Which of 12 crystals that contain antimony has a band gap of 1.093 eV, within 0.050 eV? To answer this, we run r2SCAN+D3(BJ) calculations in GPAW, one candidate at a time. The calculations use crystal structures that we relax beforehand with PBE. For every candidate, the mean atomic mass is already known. The table shows these values.

```
candidate	mean atomic mass (u)
Al2SbAs (R3m)	62.7
Al2SbP (P-4m2)	51.7
Ga6BiSbAs4 (Pmn2_1)	87.4
Al6Sb2AsP3 (C2)	47.8
In4Sb3As (P-43m)	112.4
GaAlSb2 (P3m1)	85.1
Al2In2SbAs2P (Pm)	73.3
Na3SbS4 (P-42_1c)	39.9
Ga6BiSbAs4 (P-4m2)	87.4
GaSbP2 (P-4m2)	63.4
AlSb (wurtzite)	74.4
AlBSbAs (Pmm2)	58.6
```

The choice follows a trend from earlier results. In crystals that contain antimony, the band gap is mostly smaller when the mean atomic mass is higher.

The search opens with GaAlSb2, which gives 0.642 eV. Since the last value is too low, the next candidate is Al2In2SbAs2P, with a lower mean atomic mass of 73.3 u. We obtain 0.731 eV. With the result below the target, we turn to a lower mean atomic mass. The candidate Al2SbAs has a mean atomic mass of 62.7 u and gives 0.805 eV. Because the result is too low, we move to a lower mean atomic mass and choose Al2SbP (51.7 u). Its result is 0.953 eV. The last two results suggest, by a straight line, a mean atomic mass of about 41.3 u for the target. Among the candidates left, Na3SbS4 (39.9 u) is nearest, and its result is 2.299 eV. A straight line through the last two results places the target at a mean atomic mass of about 50.5 u. Of the remaining candidates, Al6Sb2AsP3 comes closest (47.8 u), and it gives 1.120 eV. The result falls within the tolerance, so this is the crystal the search is after.